## Finding the share of Hg replaced by Be that gives HgS (zinc blende) a wanted lattice parameter a

This entry determines, by PBEsol calculations in GPAW, the share of Hg replaced by Be at which HgS (zinc blende) attains a lattice parameter a of 5.092 Å within 0.050 Å. The available settings are limited to 0, 25, 75 and 100 %. No other settings can be run.

At 0 % the result is 5.894 Å.

The first run used a setting at one end of the available range, and its result was too high. Only the settings on one side of it are left, so I run 75 % next. It gives 5.121 Å. This meets the target of 5.092 Å within the tolerance, so no further run is needed.